Let's search 15 crystals that contain selenium for one whose minimum direct gap comes to 0.67 eV, within 0.08 eV, calculating one candidate at a time with PBEsol in PySCF. Before any of these calculations, the crystal structures had been relaxed with r2SCAN, which is another method. Each candidate comes with a known mean atomic mass:

```json
[
  {"candidate": "Zn4SeS3", "structure": "P3m1", "mean atomic mass (u)": 55},
  {"candidate": "Ge2Sn2Te3Se", "structure": "Cm", "mean atomic mass (u)": 106},
  {"candidate": "Rb2Se", "structure": "antifluorite", "mean atomic mass (u)": 83},
  {"candidate": "PbSe", "structure": "rock salt", "mean atomic mass (u)": 143},
  {"candidate": "CsAu3Se2", "structure": "P-3m1", "mean atomic mass (u)": 147},
  {"candidate": "GeSe2", "structure": "I-42d", "mean atomic mass (u)": 77},
  {"candidate": "Zn2SeS", "structure": "P3m1", "mean atomic mass (u)": 60},
  {"candidate": "Cd2SeS", "structure": "P6_3mc", "mean atomic mass (u)": 84},
  {"candidate": "Ge5SnTeSe5", "structure": "P3m1", "mean atomic mass (u)": 84},
  {"candidate": "Cd4SeS3", "structure": "P3m1", "mean atomic mass (u)": 78},
  {"candidate": "SnPb5TeSe5", "structure": "P3m1", "mean atomic mass (u)": 140},
  {"candidate": "Cd2TeSe", "structure": "P-4m2", "mean atomic mass (u)": 108},
  {"candidate": "CdSe", "structure": "wurtzite", "mean atomic mass (u)": 96},
  {"candidate": "TlAgSe", "structure": "Pnma", "mean atomic mass (u)": 130},
  {"candidate": "Pb6SeS5", "structure": "P2/m", "mean atomic mass (u)": 124}
]
```

So for crystals that contain selenium, earlier results say the mean atomic mass and the minimum direct gap mostly move in opposite directions. A higher mean atomic mass tends to mean a smaller minimum direct gap, and we pick on that basis.

The first candidate is GeSe2, and it gives 1.81 eV. The value is too high. A crystal with a higher mean atomic mass is taken next, Pb6SeS5 (124 u), and gives 0.26 eV. Taking a straight line through the last two results, the target lands at a mean atomic mass near 112 u, so we try Cd2TeSe, at 108 u, and get 0.28 eV. Below the target. Next is CdSe, whose mean atomic mass is lower at 96 u, giving 0.45 eV. A linear estimate from the last two results suggests a mean atomic mass of roughly 80 u. The nearest remaining candidate is Cd4SeS3, with 78 u, and it gives 0.63 eV. This is the crystal that meets 0.67 eV, and we stop.